**Adjustment of share of P replaced by As to reach a specified formation energy for Ga3P2N (Cmc2_1)**

A target formation energy of -0.32 eV/atom for Ga3P2N (Cmc2_1), within 0.01 eV/atom, is approached by varying the share of P replaced by As, with each run computed using PBEsol in ABINIT. The search was confined to the discrete settings 0, 25, 50, 75 and 100 %.

The search is started at 50 %, where -0.34 eV/atom is obtained.

Being too low, this value is followed by a second run at 0 %, which is needed to determine the direction of change and gives -0.39 eV/atom.

The target is estimated at roughly 70 % by a straight line through the last two points. The calculation is performed at the nearest available setting, 75 %, giving -0.32 eV/atom.

With this value, the target of -0.32 eV/atom is reached within the tolerance after three runs, and the search was stopped.

A complete list of the runs, in order of execution, is provided in the following table.

```
share replaced (%)  formation energy (eV/atom)
50                                       -0.34
0                                        -0.39
75                                       -0.32
```